Here are 10 crystals that contain potassium. We want one whose minimum direct gap comes to 5.5 eV, within 0.1 eV. Candidates are calculated one after another with WC in FLEUR. A separate method, PBEsol, was used to relax the structures first. The following table lists the known mean atomic mass of each candidate:

```
candidate         structure  mean atomic mass (u)
KPbCl3     cubic perovskite                    71
K4PCl                 P-6m2                    37
K2PtH4               I4/mmm                    40
KCdCl3     cubic perovskite                    52
KSbF6                 Fm-3m                    34
KYS2                   R-3m                    48
KLaO2              P6_3/mmc                    53
KCdAs                P4/nmm                    75
K3Sb               P6_3/mmc                    60
K2TaNbO6              Fm-3m                    45
```

Earlier results for crystals that contain potassium show a pattern. Those with a higher mean atomic mass mostly have a smaller minimum direct gap. That helps steer the search.

First up is K2PtH4, with a result of 2.7 eV.

The result is too low. The next pick is KSbF6, with a lower mean atomic mass of 34 u. It returns 5.5 eV.

This crystal is the one the search was looking for.